**YScO3 (P6_3/mmc): the pressure that gives the wanted lattice parameter c**

The aim is a lattice parameter c of 12.47 Å for YScO3 (P6_3/mmc), within 0.02 Å. The pressure required is searched for with PBE in VASP. Calculations are available for 0, 3, 6 and 9 GPa only.

A first run at 0 GPa gives 12.74 Å.

So far the value is too high. 3 GPa is tried next, since pressure usually shortens the lattice parameters. It gives 12.60 Å.

A straight line through the last two runs reaches the target at about 5.8 GPa. The nearest available setting, 6 GPa, gives 12.47 Å.

The target is thus met within the tolerance after three runs.